The question is which of 13 crystals that contain zinc has a density of 5.68 g/cm³, to within 0.07 g/cm³. The density is calculated for one candidate at a time with LAMMPS at the Stillinger-Weber level.

For each candidate, the mean atomic mass is available beforehand, as shown below.

| candidate | structure | mean atomic mass (u) |
|---|---|---|
| Zn2Cd2TeSe3 | R3m | 90 |
| Zn4Hg4Te3SeS4 | P3m1 | 103 |
| Zn2Cd2SeS3 | Amm2 | 66 |
| Zn2Cd2Te2SeS | Amm2 | 90 |
| Zn6Cd6TeSe2S9 | P31m | 68 |
| ZnCd3Te3S | R3m | 102 |
| Zn5Te4Se | R3m | 92 |
| Zn4Cd6TeSe3S6 | P1 | 75 |
| ZnCdSeS | P-4m2 | 72 |
| ZnHg2Te3 | I2_12_12_1 | 142 |
| Zn2CdHgSe4 | P-42m | 95 |
| Zn2CdHgTe2Se2 | Pc | 107 |
| Zn3CdSeS3 | P3m1 | 60 |

For crystals that contain zinc, previous results indicate that the density tends to be higher when the mean atomic mass is higher. This tendency informs which candidate is tried.

Starting with Zn4Hg4Te3SeS4, one obtains a density of 6.61 g/cm³. As the result exceeds the target, the next candidate should have a lower mean atomic mass. Zn4Cd6TeSe3S6, with 75 u, yields 5.08 g/cm³. As the result falls short of the target, the next candidate should have a higher mean atomic mass. Zn2Cd2TeSe3, with 90 u, yields 5.66 g/cm³. The result agrees with the target of 5.68 g/cm³ to within the tolerance, so this crystal is the one required.